So, for LaCu2 (P6/mmm), we're looking for the pressure where the lattice parameter a comes out at 4.3122 Å, within 0.0020 Å. Each run is a PET-OMat-S calculation in UPET. The runs available to us cover 0, 1, 2 and 3 GPa, and nothing in between.

At 2 GPa, the first calculation comes out at 4.3239 Å. With the value too high, and given that pressure usually shortens the lattice parameters, the next setting to try is 3 GPa. It gives 4.3134 Å. Here the result is inside the tolerance, and the search is done after two runs.